### Adjusting biaxial strain in the (110) plane to reach a set mean nearest-neighbour distance for ZnGeP2 (I-42d)

This report covers a search for the biaxial strain in the (110) plane that gives ZnGeP2 (I-42d) a mean nearest-neighbour distance of 2.3664 Å within 0.0004 Å, based on SevenNet-0 calculations in SevenNet 0.13.0. Only -1, -0.5, 0, +0.5 and +1 % are available as settings for the runs.

The first run, at +1 %, gives 2.3684 Å.
The result so far is too high, and stretching a crystal usually moves its atoms apart. On that basis the search continues with 0 %, which returns 2.3662 Å.
This agrees with the target within tolerance, which ends the search.